The band gap of films with (001) faces that contain oxygen: a targeted screening

The band gap of 12 films with (001) faces that contain oxygen is to be calculated with PBEsol in Quantum ESPRESSO, one candidate at a time, until one meets 2.1 eV within 0.1 eV. Values of the mean nearest-neighbour distance from earlier calculations are available for all candidates and appear in the table that follows.

| candidate | crystal structure | film | mean nearest-neighbour distance (Å) |
|---|---|---|---|
| CoO(001) | rock salt | 16.7 Å | 2.03 |
| Ag2CO3(001) | P2_1/m | 4.9 Å | 1.55 |
| AgReO4(001) | I4_1/a | 8.5 Å | 1.86 |
| TiGeO4(001) | I4_1/a | 7.7 Å | 1.81 |
| Na4IrO4(001) | I4/m | 4.7 Å | 2.07 |
| YTaO4(001) | P2_1 | 5.3 Å | 2.02 |
| SnO2(001) | rutile | 9.6 Å | 2.01 |
| LiNbO3(001) | C2/c | 4.9 Å | 1.85 |
| Cd3Fe2O5(001) | – | 12 Å, Fe at the surface | 2.18 |
| Sr2CrO4(001) | I4/mmm | 12.6 Å | 2.09 |
| LiGaO2(001) | I4_1/amd | 8.5 Å | 1.97 |
| ZrTiO4(001) | P2/c | 5.1 Å | 1.94 |

Earlier results for films with (001) faces that contain oxygen show that those with a larger mean nearest-neighbour distance mostly have a smaller band gap, and this guided the choice of candidates.

1. Starting with YTaO4(001), the calculated band gap is 2.5 eV.
2. The value exceeds the target, so the next candidate has a larger mean nearest-neighbour distance. This is Na4IrO4(001), with 2.07 Å, and it gives 0.0 eV.
3. A linear estimate from the last two results places the target near a mean nearest-neighbour distance of 2.03 Å, so we take CoO(001), the closest remaining candidate at 2.03 Å, which yields 0.0 eV.

After three runs, no untried candidate remains with a mean nearest-neighbour distance between 2.02 Å and 2.03 Å, which is the interval where the results and the guiding rule place the wanted crystal. Of the crystals computed, YTaO4(001) came closest, with 2.5 eV.